Search over biaxial strain in the (001) plane for the volume per atom of Zr2NbO6 (Immm)

Search over biaxial strain in the (001) plane for Zr2NbO6 (Immm). Goal: volume per atom = 10.42 Å³ within 0.02 Å³. Runs: PET-MAD-S 1.6, UPET 0.3.1. Runs are available only at -2.4, -1.6, -0.8 and 0 %.

At −0.8 %: 10.61 Å³. Value so far is too high. Since stretching a crystal usually gives it more volume, the next setting is −1.6 %, which gives 10.51 Å³. Estimate by straight line: −2.32 %. Next run at −2.4 %: 10.41 Å³. This is within the tolerance around the target of 10.42 Å³, so the search ends here after three runs.